Question for this entry: at which biaxial strain in the (0001) plane does the mean nearest-neighbour distance of SiC (R3m) come to 1.8642 Å (within 0.0010 Å)? I answer it with PET-MAD-S 1.6 runs in UPET. The settings open to me are -1.6, -0.8, 0, +0.8 and +1.6 %, and nothing else.

The first run, at 0 %, gives 1.8864 Å.

Result is too high. From physics, stretching a crystal usually moves its atoms apart. Next I ran -1.6 %, and it gave 1.8643 Å. This is within tolerance, so the search ends after two runs.